The aim is to find, among 11 crystals that contain aluminium, one whose effective hole mass equals 2.7 mₑ within 0.1 mₑ. Candidates are calculated one at a time with WC, using GPAW. The crystal structures had been relaxed with PBE before these calculations. Values of band gap for all candidates, known from earlier calculations, are collected in the table below.

| candidate | band gap (eV) |
|---|---|
| Al3In3As4P2 (C222) | 0.69 |
| Al2GaInS6 (R3) | 1.34 |
| AlGa3In2N6 (Cm) | 0.96 |
| Al3InP4 (Cm) | 1.57 |
| AlGa4P5 (Cm) | 1.55 |
| AlGaIn6P8 (P1) | 0.65 |
| Al8SbP7 (Cm) | 0.48 |
| LaLuAl2O6 (I-42m) | 3.82 |
| Al3GaB2AsP5 (Cm) | 0.69 |
| ScAlO3 (Cc) | 4.27 |
| BaHfAl2O6 (P4/mmm) | 1.99 |

Earlier results for crystals that contain aluminium link a larger band gap to a larger effective hole mass in most cases, and the candidates are chosen accordingly. Al3In3As4P2 is calculated first and gives an effective hole mass of 0.1 mₑ. The value is too low. We therefore turn to LaLuAl2O6, whose band gap is larger at 3.82 eV, and obtain 1.1 mₑ. Being below the target, the result calls for a larger band gap. The next candidate, ScAlO3 at 4.27 eV, gives 2.7 mₑ. It is the crystal that was looked for, and the search ends here.